Target: a minimum direct gap of 2.190 eV for CoSbS (P2_13), within 0.006 eV, reached by adjusting the biaxial strain in the (001) plane. Each run is a PBE0 calculation in VASP. Prior to these calculations, all structures had been relaxed with PBEsol. The available settings are limited to -2.4, -1.6, -0.8 and 0 %.

At 0 %, the first result is 2.323 eV. The result from the first run, made at one end of the settings, is too high. The search is thus confined to one side, and −1.6 % follows. The value obtained is 2.245 eV. A linear estimate from the last two runs puts the target near −2.73 %. The closest setting available is −2.4 %, which gives 2.193 eV. This is within the tolerance of the target, and the search ends.